This section records a search among 8 crystals of three elements for one with a mean nearest-neighbour distance of 2.59 Å, with a tolerance of 0.04 Å. Candidates are calculated one after another with r2SCAN using the unnamed plane-wave code. Known values of mean atomic mass for the candidates are as follows.

<table>
<tr><th>candidate</th><th>structure</th><th>mean atomic mass (u)</th></tr>
<tr><td>Li2AgSb</td><td>F-43m</td><td>60.9</td></tr>
<tr><td>ZrMoC2</td><td>P3m1</td><td>52.8</td></tr>
<tr><td>ZnCd3S4</td><td>I-42m</td><td>66.4</td></tr>
<tr><td>Ti2Al5W</td><td>P4/mmm</td><td>51.8</td></tr>
<tr><td>Ge3SnC4</td><td>R-3m</td><td>48.1</td></tr>
<tr><td>Ti3SnO8</td><td>C222</td><td>32.5</td></tr>
<tr><td>TiWGe</td><td>R3m</td><td>101.4</td></tr>
<tr><td>GaBO3</td><td>R-3c</td><td>25.7</td></tr>
</table>

For crystals of three elements, previous results indicate that the mean atomic mass and the mean nearest-neighbour distance tend to rise together, a higher mean atomic mass mostly accompanying a larger mean nearest-neighbour distance. The next candidate is chosen with this in mind. For ZrMoC2, the first candidate, the mean nearest-neighbour distance comes out at 2.12 Å. The value is too low. A crystal with a higher mean atomic mass is taken next, TiWGe (101.4 u), and gives 2.75 Å. Since the result exceeds the target, ZnCd3S4 is chosen next for its lower mean atomic mass of 66.4 u. Its value is 2.42 Å. The search was closed after three runs without a match. On the results so far and the rule guiding the search, the crystal sought should have a mean atomic mass between 66.4 u and 101.4 u, yet none of the untried candidates falls within that interval. The closest value found was that of TiWGe, at 2.75 Å.